The aim is to find the biaxial strain in the (0001) plane at which TaNbAg2O6 (R3) has a band gap of 1.42 eV, to within 0.02 eV. Calculations use PBE in CP2K 2026.2. All crystals entered the calculations in structures previously relaxed with PBEsol. Calculations can be done at -2, -1, 0, +1 and +2 % only, which sets the resolution of the answer.

We start at 0 % and obtain 1.65 eV. The first value is too high, and one point gives no direction. The run at +2 % returns 1.85 eV.

From the last two runs, a linear estimate gives −2.3 %. At −2 %, the closest available setting, the result is 1.41 eV. That meets the target of 1.42 eV within the tolerance. The search ends after three runs.